**K5AuAs2 (P6_3/mmc) with the share of As replaced by P varied to match a required volume per atom**

We wanted to find the share of As replaced by P at which the volume per atom of K5AuAs2 (P6_3/mmc) came to 32.09 Å³, within 0.10 Å³, and answered this with PBEsol calculations in GPAW. Calculations were limited to the settings 0, 25, 50, 75 and 100 %.

At 100 %, the first calculation gave 31.54 Å³. With the first run at the end of the available range and its result too low, every remaining candidate lay on one side. We took 50 % next and obtained 32.53 Å³.

Treating the last two results as lying on a straight line gave an estimate of about 72 %, so the next run was made at 75 %, yielding 32.03 Å³. With the result inside the tolerance around the target of 32.09 Å³, the search finished after three runs.